### Selecting among crystals that contain caesium by maximum zone-centre phonon frequency without LO shift

Goal: a maximum zone-centre phonon frequency without LO shift of 249.0 cm⁻¹, within 9.0 cm⁻¹, among 13 crystals that contain caesium. Candidates are run singly with r2SCAN in GPAW. The table lists the mean nearest-neighbour distance of every candidate, taken from earlier calculations.

```
candidate,structure,mean nearest-neighbour distance (Å)
CsF,rock salt,3.01
Cs2IBr,Heusler,3.88
Cs2TeI6,Fm-3m,3.23
CsNa2P,Heusler,3.28
CsNaHI,P4mm,2.70
CsGeCl3,cubic perovskite,2.84
CsCl,rock salt,3.50
Cs2SnCl6,Fm-3m,2.73
Cs2SnI6,Fm-3m,3.18
Cs2PdBr6,Fm-3m,2.79
CsGeBr3,cubic perovskite,3.01
Cs2SnBr6,Fm-3m,2.91
Cs2LiInCl6,Fm-3m,2.77
```

In earlier results for crystals that contain caesium, the mean nearest-neighbour distance and the maximum zone-centre phonon frequency without LO shift mostly move in opposite directions. A candidate with a larger mean nearest-neighbour distance is therefore expected to have a lower maximum zone-centre phonon frequency without LO shift. The search starts with Cs2TeI6: maximum zone-centre phonon frequency without LO shift is 157.2 cm⁻¹. To raise the value, CsF (mean nearest-neighbour distance 3.01 Å, so smaller) is tried: 123.9 cm⁻¹. CsF does not follow the rule of thumb. Its result moved away from the target, so mean nearest-neighbour distance alone does not decide. Cs2LiInCl6 follows, chosen for its smaller mean nearest-neighbour distance of 2.77 Å. Result: 283.5 cm⁻¹. From a straight line through the last two points, the target lies at a mean nearest-neighbour distance of roughly 2.82 Å. CsGeCl3, with 2.84 Å, comes closest and gives 119.5 cm⁻¹. The result is below target. Next is Cs2PdBr6, with a smaller mean nearest-neighbour distance of 2.79 Å, giving 244.9 cm⁻¹. With this result inside the tolerance, this crystal is the answer. The search ends.